This section describes a search for the strain along [0001] under uniaxial stress that brings the phonon-limited electron mobility at 300 K of BeO (wurtzite) to 332 cm²/(V s), with a tolerance of 6 cm²/(V s). All runs use PBEsol in Quantum ESPRESSO. Mobilities combine HSE06 bands (VASP) with GGA electron–phonon couplings (Quantum ESPRESSO). Runs are possible at the following settings only: -3.6, -2.4, -1.2 and 0 %.

The first run is made at 0 % and gives 449 cm²/(V s). The first run was made at the extreme setting of the range, and the value obtained there was too high. Only settings on one side remain, so -2.4 % is run next. It gives 370 cm²/(V s).

A straight line through the last two runs reaches the target at about -3.6 %. The nearest available setting, -3.6 %, is used next and gives 330 cm²/(V s). At -3.6 %, the calculated value of 330 cm²/(V s) is sufficiently close to the target, so no further runs are needed.